Using PBEsol in VASP 6.6.1, we search for the pressure that gives Zr2NO (R-3m) a volume per atom of 11.51 Å³, within a tolerance of 0.02 Å³. Calculations can be done at 0, 2.5, 5, 7.5 and 10 GPa and at no other settings.

A first run at 0 GPa comes out at 11.83 Å³. So far the result is too high. We know that pressure lowers the volume per atom. That points us to 2.5 GPa, and this run gives 11.70 Å³. Drawing a straight line through the last two results, we expect the target at about 6.2 GPa. At 5 GPa, the nearest setting we can use, the result is 11.58 Å³. From a linear estimate, the target should lie near 6.5 GPa. The closest setting available is 7.5 GPa, giving 11.47 Å³. Neither 5 GPa nor 7.5 GPa gives a result within the tolerance, although the target of 11.51 Å³ lies between them. Of the two, 7.5 GPa comes closest with 11.47 Å³. Drawing a straight line between the two results, we would reach the target at about 6.6 GPa.